Which of 11 crystals that contain selenium has a minimum direct gap of 1.210 eV, within 0.070 eV? The minimum direct gap is calculated for one candidate at a time with PBEsol in VASP 6.6.1. The following table shows each candidate with its known mean atomic mass.

| candidate | structure | mean atomic mass (u) |
|---|---|---|
| Sc4TeSeO4 | Cmmm | 45 |
| Mg3Cd3Se5S | P3m1 | 70 |
| Zn3TeSeS | Imm2 | 72 |
| LiSbSe2 | R-3m | 72 |
| Mg3Zn3Cd2Se8 | Cmm2 | 70 |
| BeCd2Se3 | Cc | 78 |
| ScCuSe2 | R-3m | 67 |
| NaSbSe2 | R-3m | 76 |
| SiSeS | P1 | 46 |
| MgZn5Se3S3 | Pm | 57 |
| Li2SeO4 | Cmcm | 22 |

For crystals that contain selenium, earlier results give a useful rule: when the mean atomic mass is higher, the minimum direct gap is mostly smaller. The choice below follows this rule.

1. Starting with LiSbSe2, we obtain 0.541 eV.
2. The value is short of the target, so a crystal with a lower mean atomic mass comes next. For MgZn5Se3S3, with 57 u, the result is 1.517 eV.
3. Linear estimate: a mean atomic mass of about 62 u. Nearest candidate left: ScCuSe2, with 67 u. Result: 1.430 eV.
4. Too high. Following the rule of thumb, we pick Mg3Cd3Se5S, with a higher mean atomic mass of 70 u. The result is 1.234 eV.

The value is within the tolerance. This crystal is therefore the one sought, and the search ends after four runs.